# Selection by bulk modulus among crystals of space group P4/mmm

Calculations with PBE in the unnamed code are used to identify, among 14 crystals of space group P4/mmm, a crystal with a bulk modulus of 179.1 GPa, within 5.0 GPa. Candidates are taken one at a time. For each candidate, the mean nearest-neighbour distance has been determined in earlier calculations:

```
candidate   mean nearest-neighbour distance (Å)
NbRuPb2O6                                 2.148
BaEuO2                                    2.673
Si2GeSn                                   2.723
Al8CoCuRu2                                2.480
Sn2TeSe                                   3.119
NiAg                                      2.711
TaMoC2                                    2.212
LaTi2AgO6                                 2.102
ZnGaCu2                                   2.617
TiAlCo2                                   2.527
CaSn2PbO6                                 2.206
CoSnPF                                    2.284
SrCaSn2O6                                 2.206
K2TaVO6                                   2.096
```

The choice was guided by a trend found in earlier results for crystals of space group P4/mmm: where the mean nearest-neighbour distance is larger, the bulk modulus is mostly lower.

1. The search begins with SrCaSn2O6, which gives 145.8 GPa.
2. The value falls short of the target. The next candidate therefore has a smaller mean nearest-neighbour distance: LaTi2AgO6, at 2.102 Å, which gives 183.6 GPa.

Its value lies within the tolerance, and it is thus the crystal sought.